Finding the right pressure for a chosen density in GeSnTe2 (Pmn2_1)

We look for the pressure that gives GeSnTe2 (Pmn2_1) a density of 6.872 g/cm³, within 0.040 g/cm³. Each run is a rev-vdW-DF2 calculation in VASP. Runs were possible at a fixed set of settings only. These were 0, 1, 2, 3 and 4 GPa.

The search begins at 0 GPa, with a result of 6.186 g/cm³.

It is known that pressure raises the density. With the value too low, the search turns to 2 GPa. The result there is 6.594 g/cm³.

Fitting a straight line to the last two runs gives about 3.4 GPa. So the next run is at 3 GPa. It gives 6.751 g/cm³.

A linear estimate puts the target at roughly 3.8 GPa. We try 4 GPa, the nearest setting, and get 6.895 g/cm³.

The value is within the tolerance. No further runs are needed.